CaF2 (fluorite): finding the biaxial strain in the (111) plane that gives a chosen minimum direct gap

I looked for the biaxial strain in the (111) plane at which CaF2 (fluorite) has a minimum direct gap of 7.599 eV, allowing 0.006 eV either way, and used LDA in VASP for every run. Runs can be done at -1, -0.5, 0, +0.5 and +1 % and at no other setting.

I started at 0 %, which gave 7.638 eV.

The result lies above the target, but one run says nothing about the direction, so I added a run at +1 %. That gave 7.566 eV.

A linear estimate from the last two runs points to about +0.54 %. I used +0.5 %, the closest available setting, and it gave 7.602 eV.

Since this lies within the tolerance, no further runs were needed. The search took three runs in total.